**Maximum zone-centre phonon frequency without LO shift of SiSe2 (Ibam) as a function of biaxial strain in the (001) plane**

For SiSe2 (Ibam), the biaxial strain in the (001) plane is sought at which the maximum zone-centre phonon frequency without LO shift equals 448 cm⁻¹ to within 1 cm⁻¹. The runs are done with MACE-MPA-0+D3(BJ) in MACE 0.3.16. Runs are available only at -3, -1.5, 0, +1.5 and +3 %.

A first calculation at 0 % yields 451 cm⁻¹.

With the result too high and only one run so far, a second is made at -1.5 %: 448 cm⁻¹.

The target of 448 cm⁻¹ is met within the tolerance, and the search is complete.